Among 11 crystals that contain zinc, one with a formation energy of -1.644 eV/atom, within 0.090 eV/atom, is sought. The formation energy is obtained with LDA in VASP, one candidate per run. Each candidate's mean atomic mass is known beforehand and is given in the table below.

| candidate | mean atomic mass (u) |
|---|---|
| Zn4Si3GeN8 (P-4) | 33.2 |
| Y3ZnN (Pm-3m) | 69.2 |
| CaZn3O4 (C2/m) | 37.5 |
| Mg2ZnO3 (P2_1/m) | 27.0 |
| ZnO (rock salt) | 40.7 |
| ZnCo2Ag (C2/m) | 72.8 |
| Zn3CdTe2S2 (P3m1) | 78.5 |
| Na6ZnSb2 (C2/m) | 49.6 |
| ZnGeP2 (I-42d) | 50.0 |
| MgZnO2 (Fd-3m) | 30.4 |
| MgZn2CdO4 (Pmm2) | 41.4 |

For crystals that contain zinc, earlier results link a higher mean atomic mass with a higher formation energy in most cases. Candidates are picked on that basis.

The search starts with Mg2ZnO3, which gives -2.633 eV/atom.

The result is too low, so the next candidate has a higher mean atomic mass: Na6ZnSb2, at 49.6 u. It gives -0.267 eV/atom.

On a linear estimate, the target corresponds to a mean atomic mass of about 36.4 u. Among the candidates not yet tried, CaZn3O4 is closest with 37.5 u. Its result is -2.039 eV/atom.

Fitting a straight line to the last two points gives a target mean atomic mass near 40.2 u. ZnO, with 40.7 u, is the nearest candidate left and gives -1.615 eV/atom.

This crystal meets the target, which ends the search.